Finding the biaxial strain in the (001) plane that gives Ba4BiSb (I4mm) a chosen mean nearest-neighbour distance

We want to find the biaxial strain in the (001) plane at which the mean nearest-neighbour distance of Ba4BiSb (I4mm) comes to 3.599 Å, to within 0.001 Å, and use r2SCAN calculations in VASP 6.6.1 for this purpose. We cannot choose the setting freely, because runs are possible only at -3, -2, -1 and 0 %.

At -2 %, the starting point, the result is 3.605 Å. Too high, then. To learn which way to go, a second run is made at 0 %, and it gives 3.593 Å. Drawing a straight line through the last two results, we expect the target near -1.0 %. We run the closest available setting, -1 %, and obtain 3.599 Å. This agrees with the target within the tolerance, which concludes the search.